# Finding among point defects in crystals that contain phosphorus a crystal with a target change in volume per atom

The target was a change in volume per atom of -3.9 %, with a tolerance of 0.1 %, and the candidates were 10 point defects in crystals that contain phosphorus. Each run used PET-OMAD-S+D3(BJ) in UPET 0.3.1 and covered a single candidate. The table below lists the distance to the site's neighbours of each candidate, taken from earlier calculations.

| candidate | crystal structure | defect | mean distance to neighbours (Å) |
|---|---|---|---|
| GaP | wurtzite | Cd-doped, −0.75% biaxial strain in the (0001) plane, cell of 36 atoms | 2.4616 |
| Al4InAs2P3 | Imm2 | Ge-doped, cell of 30 atoms | 2.3522 |
| Al2AsP | Cm | 8.33% Cd | 2.5237 |
| Al4As2PN | Cm | Sb-doped, cell of 32 atoms | 2.5650 |
| Al7GaAs4P4 | Pmm2 | 12.5% Ge | 2.3981 |
| TaNbP2 | Cm | 16.7% Ti | 2.4644 |
| GaIn2AsP2 | P3m1 | 12.5% Te | 2.7492 |
| AlP | zinc blende | In-doped, cell of 32 atoms | 2.4985 |
| Mg3AsP | Pmm2 | Sb-doped, cell of 30 atoms | 2.7543 |
| Ga3As2P | P3m1 | C-doped, cell of 24 atoms | 2.0369 |

Earlier data on point defects in crystals that contain phosphorus showed a larger distance to the site's neighbours mostly paired with a larger change in volume per atom. The next candidate was chosen with this in mind. The first candidate was Sb-doped Al4As2PN, whose change in volume per atom came out as 2.1 %. The last value exceeded the target, so C-doped Ga3As2P, with its smaller distance to the site's neighbours of 2.0369 Å, was calculated next, giving -3.9 %. This crystal fell within the tolerance, so the search was complete after two runs.